### Matching a target mean nearest-neighbour distance within crystals of space group I4/mmm that contain copper

Problem: which of 10 crystals of space group I4/mmm that contain copper has a mean nearest-neighbour distance of 2.88 Å, within 0.03 Å? The mean nearest-neighbour distance is calculated with SevenNet-0 in SevenNet, one candidate at a time. The mean atomic mass of each candidate is already known:

```
candidate   mean atomic mass (u)
NiCu2                       61.9
Mn2CuO3                     36.9
In2Cu                       97.7
BaLa2Cu2O6                  58.0
SrLa2Cu2O6                  53.5
TlCu2Te2                   117.3
Ta2CuRh                    132.1
CaLa2Cu2O6                  49.2
Lu2CuS4                     77.4
BaCu2As2                    82.9
```

Among crystals of space group I4/mmm that contain copper, a higher mean atomic mass has mostly gone with a larger mean nearest-neighbour distance in earlier results, so the search uses this as a guide.

1. Starting with NiCu2, the result is 2.51 Å.
2. Too low. Next is In2Cu, chosen for its higher mean atomic mass of 97.7 u, and it gives 2.86 Å.

Since this result meets the target within the tolerance, this crystal is the answer.